For Na2Cd3Te4 (P-43m), we searched for the pressure that brings the band gap to 1.022 eV, allowing a deviation of 0.006 eV, using PBEsol as implemented in FLEUR MaX-R8.1. Runs are available at 0, 0.5, 1 and 1.5 GPa and at no other settings.

Our first calculation was done at 1 GPa. It yields 0.985 eV. The result is below the target, but from one run the direction to take is unclear. A run at 0 GPa gives 0.908 eV. Following a straight line through the two most recent runs, we expect the target around 1.48 GPa. At 1.5 GPa, the nearest available setting, we obtain 1.020 eV. That result lies within the tolerance, and no further runs were needed. The search took three runs in total.

For reference, every run discussed so far is collected below in the order it was made.

| pressure (GPa) | band gap (eV) |
|---|---|
| 1 | 0.985 |
| 0 | 0.908 |
| 1.5 | 1.020 |